There are 8 films with (001) faces to choose from, and the goal is a band gap of 5.36 eV within 0.10 eV. Candidates are calculated in turn with PBE in GPAW. The mean nearest-neighbour distance of each candidate is already known from earlier calculations:

```
candidate       crystal structure                     film  mean nearest-neighbour distance (Å)
Sr2ZrHfO6(001)             P2_1/c                    8.8 Å                                 2.12
Mn2Fe5(001)                     –  10 Å, Mn at the surface                                 2.46
MgF2(001)                    Pa-3                    7.5 Å                                 1.96
GaSb(001)                    Pa-3                    3.8 Å                                 2.65
NbMoC2(001)                     –   9 Å, Mo at the surface                                 2.14
YN(001)                 rock salt                    9.8 Å                                 2.35
ScSb(001)               rock salt                    8.8 Å                                 2.89
Al2CuAg2(001)                   –   9 Å, Ag at the surface                                 2.65
```

Among films with (001) faces, a larger mean nearest-neighbour distance has mostly gone with a smaller band gap in earlier results, so the next candidate is chosen accordingly. For Al2CuAg2(001), the first candidate, the result is 0.00 eV. To bring the value up, the next candidate has a smaller mean nearest-neighbour distance: MgF2(001) (1.96 Å). The result is 5.40 eV. This is close enough to 5.36 eV, and the search ends here after two runs.